Searching crystals that contain sulfur for a chosen bulk modulus

The question: which of 10 crystals that contain sulfur has a bulk modulus of 57.4 GPa, within 2.0 GPa? The bulk modulus is calculated with PET-OMAD-S in UPET 0.3.1, for one candidate at a time. Each candidate's volume per atom is already known from earlier work. Here they are.

```
candidate,structure,volume per atom (Å³)
Cu4Bi3SbS8,Pm,20.9
Pb2TeS,R-3m,29.4
BeCdSeS,P3m1,20.6
Mg2Cd4Se5S,P3m1,26.9
KNa3Ag8S6,Cm,20.2
Hf2Si2SeS,P4mm,16.9
Pt3SnS4,Pmmm,20.2
Zn4TeSeS2,R3m,22.1
Au2HgSnSe3S,Cm,25.5
InTlSeS,P4/mmm,24.0
```

For crystals that contain sulfur, earlier results link volume per atom and bulk modulus. Where the volume per atom is larger, the bulk modulus is mostly lower. That steers the search.

First up is Pt3SnS4, with a result of 88.9 GPa. That is too high. So we pick a crystal with a larger volume per atom: InTlSeS, whose volume per atom is 24.0 Å³. It gives 56.8 GPa. InTlSeS meets the target with 56.8 GPa. The search took two runs.